At what pressure does the band gap of Ba2SiO4 (Pnma) come to 6.654 eV within 0.008 eV? I determined this with HSE06@PBE calculations in GPAW. The crystal structures were relaxed beforehand with PBEsol, not with the method used here. The available runs cover 0, 2, 4 and 8 GPa and nothing in between.

At 0 GPa the result is 6.598 eV.

My first run used a setting at one end of the available range, and the value came out too low. That left only the settings on one side. I ran 2 GPa next, and it gave 6.654 eV.

That is within the tolerance, so I ended the search here after two runs.